At which share of Te replaced by S does the transverse speed of sound of ZnHg2Te3 (Imm2) reach 1.580 km/s, within 0.010 km/s? We answer this with r2SCAN calculations in the unnamed plane-wave code. The accessible settings are restricted to 0, 33.3, 66.7 and 100 %.

We begin at 66.7 % and obtain 1.647 km/s.

A second point is needed, as the value is too high and its trend unknown. At 100 %, it is 1.735 km/s.

A linear estimate from the last two runs points to about 41 %. We run the nearest setting, 33.3 %, and obtain 1.579 km/s.

The result lies within tolerance, so the search stops after three runs.